This search goes through 11 crystals of space group P3m1 that contain carbon to find one with a formation energy of -0.50 eV/atom, within 0.05 eV/atom. The formation energy is calculated for one candidate at a time, using MACE-MPA-0 in MACE. Here is the volume per atom of each candidate, taken from earlier calculations.

```
candidate	volume per atom (Å³)
Ta2V2CN3	9.728
TaNbCrC3	10.361
HfNbCN	11.584
TaNbWC3	11.040
TaNbMoC3	11.069
Nb3VC2	13.324
Ti2NbSiC4	12.861
WGeC2	12.320
Si5GeSnC5	12.737
Ti2MnCN2	9.159
Ta2NbVC2N2	10.782
```

Earlier results for crystals of space group P3m1 that contain carbon show that those with a larger volume per atom mostly have a higher formation energy. We use that to pick the next candidate.

We start with HfNbCN, which gives -1.09 eV/atom.

To bring the value up, we choose a crystal with a larger volume per atom, namely Nb3VC2 (13.324 Å³). The result is -0.50 eV/atom.

The result falls inside the tolerance, so this crystal is the one we were after.